### Search over biaxial strain in the (110) plane for a wanted in-plane stress of K2Te (antifluorite)

The question was at which biaxial strain in the (110) plane the in-plane stress of K2Te (antifluorite) reaches 0.24 GPa, within 0.02 GPa. It was answered by calculations with PBE in ABINIT 10.8.3. Runs can only be carried out at the following settings: -1, -0.5, +0.5 and +1 %.

The first run, at +0.5 %, gave 0.12 GPa.

The run so far gave a value that is too low, and more stretching needs more tensile stress. This points towards +1 %, which was run next and gave 0.23 GPa.

This lies within the tolerance, and the search was stopped after two runs.